We want the share of Cd replaced by Mg that brings the lattice parameter c of Cd4Te2SeS (Pmm2) to 6.1545 Å, with a tolerance of 0.0020 Å. To find it, we run calculations with PET-MAD-S 1.6+D3(BJ) in UPET at several settings. Only the settings 0, 25, 50, 75 and 100 % are open to us, so we work with these.

As a starting point we take 0 %, which gives 6.2663 Å. We began at one end of the range and got a value above the target. The search can only continue in one direction now. Trying 50 % gives 6.1601 Å. Since the last change went the right way but not far enough, the next setting is 100 %. It gives 6.1087 Å. Since the target falls between the runs at 50 % and 100 %, the next setting is 75 %, in between. The result is 6.1548 Å. That is close enough. The setting 75 % gives 6.1548 Å, and the target of 6.1545 Å is met after four runs. If we interpolate between the runs, the value 6.1545 Å itself lies at about 75.2 %.